We look for the pressure that brings the lattice parameter c of Ru (hcp) to 4.278 Å (tolerance 0.001 Å), calculating with EAM in LAMMPS 22 Jul 2025. Calculations can be done at 0, 2, 4 and 6 GPa and at no other setting.

At 2 GPa, the result is 4.282 Å. So far the result is too high. We know that pressure usually shortens the lattice parameters. That points to 4 GPa, which gives 4.278 Å. That matches 4.278 Å within the tolerance, so no more runs are needed.